The question is which strain along [001] under uniaxial stress brings the transverse strain of ZnS (zinc blende) to 0.566 %, within 0.060 %. It is answered by PBE calculations carried out with VASP. Runs are available at -1.6, -0.8, +0.8 and +1.6 % and at no intermediate or further settings.

At -0.8 %, the first calculation gives 0.288 %.

It is known that a crystal that is stretched in one direction usually shrinks across it. With the current value too low, this points to -1.6 % as the next setting. The run gave 0.590 %. This is within the tolerance, so the search ends after two runs.